At which share of Al replaced by In does Al6SbAs3P2 (Cm) have a bulk modulus of 58.35 GPa, to within 0.50 GPa? Calculations with PET-MAD-S 1.6 in UPET are used to answer this. The available settings are 16.7, 66.7, 83.3 and 100 %, and runs at settings in between are not possible.

At 100 %, the first result is 56.54 GPa. Too low at the extreme setting means the remaining settings are all on one side. The next run uses 83.3 % and returns 58.38 GPa. The search is complete after two runs, since the value meets the tolerance. Exactly 58.35 GPa would correspond to about 83.6 %, interpolated between the runs.